Effect of strain along [001] under uniaxial stress on the minimum direct gap of Ga5InN6 (Cm), with a target value in view

I search for the strain along [001] under uniaxial stress that brings the minimum direct gap of Ga5InN6 (Cm) to 1.377 eV ± 0.010 eV, calculating with LDA in SIESTA. Runs are available at 0, +1, +2 and +3 % and at no other settings.

Starting at 0 %, I get 1.448 eV. My first run used the setting at one end of the range, and its result came out too high. That leaves only settings on one side, so I ran +1 % next, which gives 1.371 eV. It matches the target of 1.377 eV within the tolerance. Search complete. Between the runs, an interpolation puts the exact value of 1.377 eV at about +0.92 %.